The biaxial strain in the (0001) plane is varied until the mean nearest-neighbour distance of VN (NiAs type) equals 2.0470 Å to within 0.0008 Å. Each run is a calculation with PET-OMat-S in UPET. Runs can be carried out at -1, -0.5, 0, +0.5 and +1 % only.

The first run, at -0.5 %, gives 2.0514 Å. At this stage the result is too high. It is known that stretching a crystal usually moves its atoms apart. The search therefore moves to -1 %, where the calculated value is 2.0471 Å. This result is within the tolerance, and the search ends after two runs.